**The pressure at which Si3GeC2 (P3m1) reaches a chosen mean nearest-neighbour distance**

For Si3GeC2 (P3m1), the aim was to find the pressure at which the mean nearest-neighbour distance reaches 1.935 Å, to within 0.002 Å. The calculations were made with LDA in SIESTA. As it stands, we can compute results at 0, 2, 4 and 8 GPa and at no other settings.

The first run, at 2 GPa, gave 1.962 Å. It is known that pressure usually brings the atoms closer together. As the value was too high, the next run used 8 GPa, and the result was 1.934 Å. With this result the target is met within the tolerance, after two runs. If one interpolates between the runs, a value of exactly 1.935 Å corresponds to about 7.79 GPa.